I want to find the biaxial strain in the (0001) plane at which InSe (R3m) has a mean nearest-neighbour distance of 2.6504 Å, to within 0.0010 Å. The runs use PET-MAD-S 1.6+D3(BJ) in UPET. The setup allows runs at -0.5, 0, +0.5 and +1 %, with no settings in between or beyond these.

Starting at −0.5 %, the calculation gives 2.6376 Å.
So far the result is too low. It is known that stretching a crystal usually moves its atoms apart. That points to 0 % as the next setting, and it gives 2.6429 Å.
Linearly, the last two runs point to about +0.71 %. The run at +0.5 %, as close as the settings allow, gives 2.6473 Å.
The straight line through the two latest points crosses the target at roughly +0.85 %. At +1 %, the nearest setting, the value is 2.6522 Å.
The target of 2.6504 Å sits between the results for +0.5 % and +1 %, two neighbouring settings, and neither result is close enough. So the search stops here without a match. The closest run is +1 %, which gives 2.6522 Å. A straight line between the two results would cross the target at about +0.82 %.